Search for a target elastic constant C13 among crystals that contain silicon

The target was an elastic constant C13 of 44.57 GPa, within 4.00 GPa, and the candidates were 10 crystals that contain silicon. I calculated them one at a time with GFN1-xTB in tblite 0.8.0. The mean nearest-neighbour distance of each candidate was already known from earlier calculations:

| candidate | mean nearest-neighbour distance (Å) |
|---|---|
| Si3Ge6Sn5 (R3m) | 2.52 |
| SiGe (P6_3mc) | 2.47 |
| SiGe3Sn6 (R3m) | 2.63 |
| TaSi4C5 (R3m) | 1.94 |
| ZrSi3C4 (P3m1) | 1.96 |
| Si7SnC8 (P3m1) | 1.94 |
| Si4SnC5 (I-4) | 1.93 |
| HfSi4PbN8 (R3m) | 1.91 |
| Si9Sn (I-4m2) | 2.43 |
| SiC5 (P-3m1) | 1.60 |

I relied on a trend seen in earlier results for crystals that contain silicon: a larger mean nearest-neighbour distance mostly came with a lower elastic constant C13.

The first candidate was Si4SnC5, and its elastic constant C13 came out as 139.43 GPa.

The result was above the target, so the next candidate needed a larger mean nearest-neighbour distance. I chose SiGe3Sn6 (2.63 Å), which gave 42.86 GPa.

The answer was SiGe3Sn6, at 42.86 GPa against a target of 44.57 GPa, found after two runs.